## Tuning the density of Ni3IrSi4 (Pm) by biaxial strain in the (100) plane

To find the biaxial strain in the (100) plane that brings the density of Ni3IrSi4 (Pm) to 7.822 g/cm³ (within 0.020 g/cm³), a series of PBE calculations was run in VASP. Only the following settings can be checked: -2, -1, 0, +1 and +2 %.

Starting at 0 % yields 7.740 g/cm³.

Current result: too low. It is known that stretching a crystal usually lowers its density. That points to -1 %, which gives 7.816 g/cm³.

The result meets the target (7.822 g/cm³) within tolerance. Search complete.